Searching films with (100) faces for a given ionisation energy

A crystal is sought among 8 films with (100) faces whose ionisation energy lies within 0.20 eV of 9.42 eV. The candidates are calculated in turn with HSE06@PBE, run in GPAW. The structures were not relaxed with the method used here but were obtained earlier with PBE.

For each candidate, the table lists the band gap obtained in earlier calculations.

```
candidate,crystal structure,film,band gap (eV)
Al2GaP2N(100),I-4m2,7.3 Å,1.658
NbGaO4(100),Cmmm,6.5 Å,3.736
Al3Ga2As3P2(100),Imm2,6.0 Å,1.009
Li3AgBrCl3(100),I4mm,7.8 Å,4.286
SrCdGeTe4(100),–,"13 Å, Te at the surface",1.113
CaPbB4C4(100),I422,10.8 Å,1.038
MgZnF4(100),Cmmm,6.7 Å,6.646
Ga2AsP(100),–,"8 Å, As at the surface",2.205
```

Earlier results for films with (100) faces show that those with a larger band gap mostly have a higher ionisation energy. This guides the choice of candidates.

We start with Al3Ga2As3P2(100), which gives 5.79 eV. The value is too low. Moving to a larger band gap, we calculate Li3AgBrCl3(100), whose band gap is 4.286 eV, and obtain 7.09 eV. Since the value falls short of the target, we turn to a crystal with a larger band gap, MgZnF4(100) (6.646 eV). Its result is 11.04 eV. The search ends here without a result. According to the results so far and the rule that guided the search, the band gap of the wanted crystal should lie in the interval from 4.286 eV to 6.646 eV. No untried candidate has a band gap in that interval. The closest value, 11.04 eV, belongs to MgZnF4(100).